We ask at which strain along [11-20] under uniaxial stress the mean nearest-neighbour distance of InN (wurtzite) reaches 2.1679 Å, within 0.0005 Å. AM05 calculations in SIESTA 5.4.2 answer this. Calculations are available only at -2.4, -1.6, -0.8 and 0 %.

We start at 0 %. This gives 2.1711 Å. So far the value is too high. The next setting is -1.6 %, chosen because stretching a crystal usually moves its atoms apart. It gives 2.1649 Å.

The last two runs suggest, by a straight line, about -0.83 %. The closest setting we can use is -0.8 %. It yields 2.1680 Å. This is within the tolerance of the target, so the search stops.